**VSnS4 (C2/m): finding the right strain along [001] under uniaxial stress for a target volume per atom**

Take VSnS4 (C2/m). Which strain along [001] under uniaxial stress gives it a volume per atom of 18.68 Å³, to within 0.01 Å³? We'll find out by running LDA in CP2K 2026.2. We can't pick any setting we like. We can run at 0, +0.8, +1.6 and +2.4 %, and only there.

Let's begin at 0 %. We get 18.61 Å³. Right now we are too low. Here is the physics: stretching a crystal usually gives it more volume. That points to +0.8 %. The result is 18.64 Å³. Put a straight line through those two points. The target sits at roughly +1.87 %. We run +1.6 %, the nearest setting, and get 18.68 Å³. That is close enough to 18.68 Å³. The search is done after three runs.